Which of 14 crystals of space group I-4 that contain oxygen has a maximum zone-centre phonon frequency without LO shift of 1081.5 cm⁻¹, within 20.0 cm⁻¹? The search answers this by calculating one candidate at a time with SevenNet-0 in SevenNet. Each candidate appears below with its known mean atomic mass.

```
candidate,mean atomic mass (u)
TaOsAs2O8,54
HfZn4SiO8,43
TaOsBi2O8,76
LiGeBO4,22
ZnAgSbO4,51
BPO4,18
AlPO4,20
BaCaTiSnO6,44
BiAsO4,58
Hf2SiGeO8,49
ZrHfSn2O8,53
LuYV2O8,41
Ce2NbVO8,46
K2BaGeO4,44
```

The choice of candidates is guided by earlier results. For crystals of space group I-4 that contain oxygen, those with a higher mean atomic mass mostly have a lower maximum zone-centre phonon frequency without LO shift.

TaOsBi2O8 is calculated first. It gives 773.1 cm⁻¹.

This result is too low. A crystal with a lower mean atomic mass is therefore next. This is LuYV2O8, with a mean atomic mass of 41 u. It gives 787.9 cm⁻¹.

The value is below the target. The next candidate should have a lower mean atomic mass. BPO4 has 18 u, and it gives 1089.1 cm⁻¹.

This is within the tolerance. This crystal is the one sought.